**Finding the strain along [001] under uniaxial stress that gives HfNbCr2Mo4 (P4/mmm) a chosen density**

We look for the strain along [001] under uniaxial stress that brings the density of HfNbCr2Mo4 (P4/mmm) to 10.235 g/cm³ within 0.007 g/cm³, using r2SCAN in VASP. Only -1, 0, +1 and +2 % are available as settings for the runs.

We begin with 0 %. The result is 10.286 g/cm³. We know that stretching a crystal usually lowers its density. With the current value too high, this points to +2 %, which yields 10.193 g/cm³.

A straight line through the last two runs reaches the target at about +1.1 %. The nearest available setting, +1 %, gives 10.239 g/cm³. That is close enough to the target 10.235 g/cm³, and the search ends. It takes three runs in total.